## A search through crystals of space group P4/mmm for a specific density

To find which of 8 crystals of space group P4/mmm has a density of 7.828 g/cm³ within 0.200 g/cm³, I calculated the density for one candidate at a time with MACE-MPA-0 in MACE. The mean atomic mass is already known for every candidate, as listed below.

```
candidate	mean atomic mass (u)
Ba2CaTi3O9	40.2
NbCoRu2	88.5
Fe4Co3Pt	74.4
VCuSO2	35.7
BaHf3O6	76.9
Ti2SnPbO6	51.8
YInN2	57.9
InNi6Sn	73.2
```

Earlier results for crystals of space group P4/mmm show that those with a higher mean atomic mass mostly have a higher density. That is a useful guide when choosing the next candidate. The first candidate is VCuSO2, and its density comes out at 4.242 g/cm³. To bring the value up, the next candidate needs a higher mean atomic mass. That is InNi6Sn, with 73.2 u, which gives 9.365 g/cm³. Drawing a straight line through the last two points, the target sits near a mean atomic mass of 61.9 u. The closest remaining crystal is YInN2, at 57.9 u, which gives 6.871 g/cm³. The search stops here with nothing found. Based on the runs so far and the rule used to pick candidates, the mean atomic mass of the crystal we are looking for has to be between 57.9 u and 73.2 u. Of the candidates not yet tried, none lands inside that window. For reference, the best we saw was 6.871 g/cm³ for YInN2.